We seek the pressure for which the calculated lattice parameter c of Al4Cu11Ag (P-4m2) equals 14.64 Å within 0.01 Å. All runs use MACE-MPA-0 in MACE. Runs can be carried out at 0, 3, 6 and 9 GPa, and at no other setting.

We begin at 0 GPa, which yields 14.73 Å.

So far the value is too high. It is known that pressure usually shortens the lattice parameters. The search therefore moves to 3 GPa, with the result 14.64 Å. This agrees with the target of 14.64 Å to within the tolerance, which ends the search after two runs.